The formation energy of crystals of space group C2/m and the search for a target value

This section identifies which of 17 crystals of space group C2/m has a formation energy of -0.4163 eV/atom, within 0.1000 eV/atom. We calculated candidates one by one with LDA in SIESTA.

Earlier calculations give the mean nearest-neighbour distance of every candidate. These values are listed below.

<table>
<tr><th>candidate</th><th>mean nearest-neighbour distance (Å)</th></tr>
<tr><td>YSc3In2P5N</td><td>2.464</td></tr>
<tr><td>TiO2</td><td>1.839</td></tr>
<tr><td>Hf2CN</td><td>2.250</td></tr>
<tr><td>Sc5InN6</td><td>2.197</td></tr>
<tr><td>HfO2</td><td>1.971</td></tr>
<tr><td>Sr2RuSnO6</td><td>2.077</td></tr>
<tr><td>TiTaNbN3</td><td>2.127</td></tr>
<tr><td>TiSn3Se4S4</td><td>2.542</td></tr>
<tr><td>AlGa2Au3O6</td><td>1.962</td></tr>
<tr><td>TaNbAl6</td><td>2.679</td></tr>
<tr><td>Ta2NbW2C5</td><td>2.168</td></tr>
<tr><td>MgZn6O7</td><td>2.098</td></tr>
<tr><td>ZrO2</td><td>1.994</td></tr>
<tr><td>PtSn3Te8</td><td>2.893</td></tr>
<tr><td>SbAsTe2S</td><td>2.701</td></tr>
<tr><td>Sn2OF5</td><td>2.015</td></tr>
<tr><td>ZnSiO3</td><td>1.755</td></tr>
</table>

For crystals of space group C2/m, earlier results show that the formation energy is mostly higher where the mean nearest-neighbour distance is larger. The search made use of this.

We began with AlGa2Au3O6, which gives -1.7643 eV/atom. The value is too low. The next candidate, Sc5InN6, has a larger mean nearest-neighbour distance of 2.197 Å and gives -2.1659 eV/atom. The result for Sc5InN6 moved away from the target, against the rule of thumb. The mean nearest-neighbour distance is not all that counts. To raise the result, we chose TaNbAl6, whose mean nearest-neighbour distance is larger (2.679 Å). This gives -0.3911 eV/atom. The result lies within the tolerance. This crystal is the one sought for a target of -0.4163 eV/atom, found after three runs.